The aim was to find the biaxial strain in the (001) plane at which the in-plane stress of AlGaPN (Pmm2) reached -3.9 GPa, within 0.4 GPa. Calculations with LDA in SIESTA were used to answer this. The workflow allowed runs at -2, -1, +1 and +2 % and at no other settings.

Starting at +2 %, the calculated value was 3.3 GPa.

Because more stretching needs more tensile stress, a result that was too high indicated which side to search next. The workflow ran +1 % and obtained 1.7 GPa.

A linear estimate from the last two runs put the target at about -2.5 %, so the next run was made at the nearest available setting, -2 %. It gave -3.7 GPa.

This was within the tolerance of the target, and the search ended after three runs.